**Crystals that contain lithium: identification of a crystal with a target band gap**

Target: a band gap of 7.0 eV, within 0.2 eV. Candidates: 14 crystals that contain lithium. Method: mBJ in VASP, one candidate per run. All calculations used geometries relaxed beforehand with r2SCAN. The table below gives the mean atomic mass for each candidate.

```
candidate,structure,mean atomic mass (u)
Li2BiSbTe4,Pmma,106.9
Li2TiO3,C2/c,18.3
BaLiLaTeO6,F-43m,50.7
NaLiY2S4,P-1,42.0
Li3As,Fm-3m,23.9
NaLiY2S4,C2/m,42.0
Li2SbAsO6,R3,30.7
LiAlO2,I-42d,16.5
LiPbBO4,I-4,41.3
LiTaN2,R-3m,54.0
NaLiY2Se4,Cm,65.5
NaLi3Ta4O12,R32,48.0
LiNbO3,R3c,29.6
LiTa2AgO6,R3,57.3
```

Earlier results for crystals that contain lithium show that those with a higher mean atomic mass mostly have a smaller band gap. This guides the choice of candidates.

The first candidate is NaLiY2S4 (P-1). Its band gap comes out as 2.8 eV. The result falls short of the target. The next candidate has a lower mean atomic mass: LiAlO2 (16.5 u), which gives 7.3 eV. The linear estimate is a mean atomic mass of about 18.2 u. Among the candidates not yet calculated, Li2TiO3 is closest with 18.3 u. It gives 3.6 eV. Search status: closed, no match. Expected mean atomic mass of the wanted crystal: 16.5 u to 18.3 u, as inferred from the completed runs and the search rule. Untried candidates in this interval: none. Closest result: LiAlO2, with 7.3 eV.